**Searching among crystals that contain silicon for a chosen effective hole mass**

The task is to find which of 11 crystals that contain silicon has an effective hole mass of 0.475 mₑ, give or take 0.100 mₑ. Each candidate is calculated in turn with mBJ, using VASP. Before these calculations, each structure was relaxed with another method, PBEsol.

For each of the candidates, the band gap is known from previous calculations:

\begin{tabular}{lrr}
\hline
candidate & structure & band gap (eV) \\
\hline
ZnSiN2 & R-3m & 3.66 \\
ScTaSi2O8 & I-4m2 & 5.11 \\
Si3SnO8 & Immm & 4.87 \\
Ti3SiO8 & C2/m & 2.54 \\
SiGePb2O8 & Cmm2 & 0.82 \\
Si3GeO8 & C2 & 7.14 \\
Si3GeAs4SeO & P1 & 0.83 \\
SiGe11 & Cm & 0.85 \\
MgSiO3 & Pnma & 7.27 \\
Mg2SiSnO6 & R3 & 5.37 \\
Zn4SiS6 & Cc & 3.11 \\
\hline
\end{tabular}

Earlier results for crystals that contain silicon show that those with a larger band gap mostly have a larger effective hole mass as well. This trend guides the choice among the candidates. We start with Si3GeO8. Its effective hole mass is 3.528 mₑ. To bring the value down toward the target, we take SiGe11, with a smaller band gap of 0.85 eV. Its result is 0.126 mₑ. To bring the value up toward the target, we take Ti3SiO8, with a larger band gap of 2.54 eV. Its result is 2.311 mₑ. After three runs, the search comes up empty. The results point to a band gap somewhere between 0.85 eV and 2.54 eV for the wanted crystal, but no remaining candidate has one there. The nearest was SiGe11, at 0.126 mₑ.